Using PBE in CP2K, we calculate the band gap of ScInN2 (C2/m) at several values of the biaxial strain in the (001) plane until it reaches 1.32 eV, within 0.01 eV. Calculations are available only at -0.8, 0, +0.8 and +1.6 %, so the answer has to be chosen from among these settings.

The search opens with a run at 0 %, which gives 1.42 eV. This is too high, and with a single run it is not clear which way to go, so a second run is made at −0.8 %. It gives 1.46 eV. A straight line through the last two runs reaches the target at about +2.00 %. The nearest available setting is +1.6 %, which gives 1.21 eV. The linear estimate from the last two runs is about +0.54 %, so the next run is at the nearest available setting, +0.8 %. It gives 1.32 eV. With this result inside the tolerance, the search is finished.

The table below lists every run described above, in the order in which it was carried out.

```
strain (%)  band gap (eV)
0                    1.42
−0.8                 1.46
1.6                  1.21
0.8                  1.32
```